Among 11 crystals of space group Cm that contain arsenic, a crystal is sought whose bulk modulus lies within 0.9 GPa of 49.8 GPa. The bulk modulus is obtained candidate by candidate from PET-OMat-S calculations in UPET 0.3.1.

For each candidate, the formation energy has been determined in earlier calculations. These values are as follows.

```json
[
  {"candidate": "Al2Ga3SbAs3P", "formation energy (eV/atom)": -0.330},
  {"candidate": "In2CdSnAs3P", "formation energy (eV/atom)": -0.174},
  {"candidate": "Zn3Al3As2PS3", "formation energy (eV/atom)": -0.678},
  {"candidate": "Al3GaIn2Sb5As", "formation energy (eV/atom)": -0.155},
  {"candidate": "Al4SbAsP2", "formation energy (eV/atom)": -0.435},
  {"candidate": "Al2Ga6In4Sb9As3", "formation energy (eV/atom)": -0.164},
  {"candidate": "Ga3InSb3As", "formation energy (eV/atom)": -0.156},
  {"candidate": "Ga4SbAsP2", "formation energy (eV/atom)": -0.291},
  {"candidate": "In4SbAsP2", "formation energy (eV/atom)": -0.168},
  {"candidate": "GaIn5As6", "formation energy (eV/atom)": -0.244},
  {"candidate": "Al5GaAs4P2", "formation energy (eV/atom)": -0.496}
]
```

Among crystals of space group Cm that contain arsenic, earlier results indicate that a higher formation energy mostly goes with a lower bulk modulus. The selection of candidates is guided accordingly.

The first candidate is Al2Ga6In4Sb9As3, whose bulk modulus comes out as 44.8 GPa. The result lies below the target. Accordingly, GaIn5As6 was selected, whose formation energy of −0.244 eV/atom is lower. Its calculation yielded 49.8 GPa. This identifies the crystal sought, and no further candidates need to be examined.